Which of 15 crystals that contain nitrogen has a minimum direct gap of 1.761 eV, within 0.200 eV? The minimum direct gap is calculated with r2SCAN+D3(BJ) in GPAW, one candidate at a time.

For each candidate, the volume per atom is already available from earlier work. The table lists them.

```
candidate,structure,volume per atom (Å³)
AlB5N6,P-62m,9.4
AlN,NiAs type,8.4
AlB3N4,P-6m2,10.6
CaMg2AsN,P4/mmm,16.8
AlB3PN3,Pmm2,11.3
InB3PN3,Pmm2,12.3
B4PN3,P-6m2,10.7
AlBAsN,P-6m2,15.7
B4AsN3,P-6m2,11.4
AlB6N7,Fmm2,9.3
Al3BN4,P-43m,9.2
GaN,wurtzite,11.6
Al2GaInN4,P-42m,11.8
B4PN3,P-43m,7.3
AlBSbN,P-6m2,18.1
```

Earlier results for crystals that contain nitrogen show that those with a larger volume per atom mostly have a smaller minimum direct gap. This guides the choice of the next candidate.

1. The first candidate is B4PN3 (P-43m), with a minimum direct gap of 2.110 eV.
2. Since the value lies above the target, we take Al3BN4, whose volume per atom is larger at 9.2 Å³. Its result is 4.021 eV.
3. The result for Al3BN4 moved away from the target, against the rule of thumb. So volume per atom alone does not settle it, and the search goes on. Since the value lies above the target, we take InB3PN3, whose volume per atom is larger at 12.3 Å³. Its result is 0.448 eV.
4. From the last two results, a straight line meets the target at a volume per atom of roughly 11.2 Å³. Among those left, AlB3PN3 is nearest with 11.3 Å³, and its result is 1.883 eV.

The result is within the tolerance. This is the crystal we were searching for.